Which of 13 point defects in crystals that contain silicon has a substitution energy of 0.9 eV, within 0.2 eV? The substitution energy is calculated for one candidate at a time with PET-OMat-S in UPET 0.3.1. The following table gives the change in volume per atom of the candidates, as obtained in earlier calculations.

| candidate | crystal structure | defect | change in volume (%) |
|---|---|---|---|
| SiGe5N8 | I-4 | Bi-doped, cell of 28 atoms | 4.8 |
| Zn2SiO4 | I-42d | B-doped, cell of 42 atoms | -4.0 |
| CoNi2Si6 | P-3m1 | Ge-doped, cell of 36 atoms | 0.9 |
| BaSi2 | P4_332 | Al-doped, cell of 48 atoms | 0.5 |
| Si5GeSn2 | Cmm2 | Ga-doped, cell of 32 atoms | 0.6 |
| SiGeSn | P3m1 | Ga-doped, cell of 24 atoms | -0.2 |
| YScSi2O7 | C2 | Ga-doped, cell of 33 atoms | 2.1 |
| TiNiSi2 | P4/mmm | Ta-doped, cell of 32 atoms | 0.8 |
| SiSnC2 | P3m1 | Sb-doped, cell of 32 atoms | 2.1 |
| NbSi2C3 | P3m1 | N-doped, cell of 24 atoms | -1.0 |
| Si5Sn | P3m1 | As-doped, cell of 24 atoms | -2.0 |
| Hf2Si3C5 | P3m1 | B-doped, cell of 30 atoms | 1.4 |
| CoPdIr2Si8 | Cmmm | Cu-doped, cell of 24 atoms | -0.9 |

Among point defects in crystals that contain silicon, a larger change in volume per atom has mostly gone with a higher substitution energy in earlier results. This trend guides the choice of candidates.

The search begins with Bi-doped SiGe5N8, which gives 4.4 eV. Since the value is too high, a candidate with a smaller change in volume per atom is chosen next. This is Ga-doped Si5GeSn2, whose change in volume per atom is 0.6 %, and its result is 0.0 eV. From the last two points, a straight line predicts a change in volume per atom of roughly 1.5 %. The nearest remaining crystal is B-doped Hf2Si3C5, with 1.4 %. It yields 1.0 eV. At 1.0 eV, the value for B-doped Hf2Si3C5 is within the tolerance. The search is complete after three runs.